## Adjustment of pressure to set the lattice parameter a of Nb2SiC (Pmmn)

At which pressure does the lattice parameter a of Nb2SiC (Pmmn) come to 3.0188 Å, within 0.0040 Å? Runs with PET-OMAD-S in UPET 0.3.1 were made to find out. No runs were possible between or beyond the listed settings, which were 0, 4, 8, 12 and 16 GPa.

A first run at 0 GPa gave 3.0417 Å. With the value so far too high, the search moved to the side indicated by the physics, because pressure usually shortens the lattice parameters. The run at 8 GPa gave 2.9981 Å. From the last two runs, a linear estimate pointed to about 4.2 GPa. At 4 GPa, the nearest setting available, the result was 3.0189 Å. The value lay within the tolerance, which ended the search.